The aim is to find the share of Ge replaced by Si at which Ge5SnN8 (Pm) has a volume per atom of 11.812 Å³, within 0.080 Å³. The runs use PBEsol in SIESTA. Calculations are available only at 0, 40, 60, 80 and 100 %.

The first run, at 100 %, gives 11.371 Å³. A result that is too low at an extreme setting leaves settings on one side only. The search therefore continued with 60 %. This run gave 12.008 Å³. A linear estimate from the last two runs puts the target near 72 %. The closest setting is 80 %, which gives 11.810 Å³. With 11.810 Å³ at 80 %, the target is met. The search used three runs.